A worked example: biaxial strain in the (0001) plane and the density of MgZn6Se7 (R3m)

For MgZn6Se7 (R3m), we look for the biaxial strain in the (0001) plane that gives a density of 4.95 g/cm³ (within 0.01 g/cm³). Calculations with PET-MAD-S 1.6+D3(BJ) in UPET will tell us. Keep in mind that we cannot pick any setting we like. Runs exist for -0.8, 0, +0.8 and +1.6 % and nothing else.

The first run is at +0.8 %. It gives 4.99 g/cm³. We are too high at the moment. Recall that stretching a crystal usually lowers its density. This points us to +1.6 %, which gives 4.93 g/cm³. Here we must stop. The results for +0.8 % and +1.6 % bracket the target of 4.95 g/cm³. Yet both miss the tolerance, and there is no setting between them. We report +1.6 % as the closest, with 4.93 g/cm³. Linear interpolation puts the target near +1.33 %.